Using PBE+D3(BJ) in GPAW 26.7.0, we vary the biaxial strain in the (0001) plane for Ge4SeS7 (P3m1) until its volume per atom comes to 19.82 Å³, within 0.03 Å³. Runs are possible only at the following settings: 0, +1, +2 and +3 %.

Our first run is at 0 %. It yields 19.65 Å³.

The current result is too low. We know that stretching a crystal usually gives it more volume, so we move to +1 %, and the value there is 19.80 Å³. That meets the target: at +1 %, the result is 19.80 Å³, after two runs in all.